### A crystal with a target density of states near the Fermi level from a set of crystals of space group I4/m

Among 8 crystals of space group I4/m, we search for one with a density of states near the Fermi level of 0.61 states/eV per atom, within 0.01 states/eV per atom. Candidates are calculated one at a time with LDA in GPAW.

The table lists the known mean atomic mass of every candidate.

```
candidate  mean atomic mass (u)
AlFeBi2O6                  59.7
AlRuBi2O6                  64.2
MnAlBi2O6                  59.6
BaFe2S4                    53.9
ScAg4                      95.3
TaMo4                     113.0
ScAu4                     166.6
Mg4Sc                      28.4
```

For crystals of space group I4/m, earlier results show that a higher mean atomic mass mostly goes with a lower density of states near the Fermi level, and the choice of candidates follows this.

The search begins with TaMo4, at 0.48 states/eV per atom.

The value is below the target. A candidate with a lower mean atomic mass, ScAg4 at 95.3 u, gives 0.33 states/eV per atom.

With ScAg4, the result moved away from the target despite its mean atomic mass. The mean atomic mass is thus only a partial guide, and the search proceeds. To raise the result, Mg4Sc is chosen for its lower mean atomic mass of 28.4 u. It gives 0.77 states/eV per atom.

A straight line through the last two points meets the target at a mean atomic mass of about 52.7 u, so BaFe2S4 (53.9 u) is next. It gives 0.61 states/eV per atom.

This lies within tolerance, so this crystal is the one sought.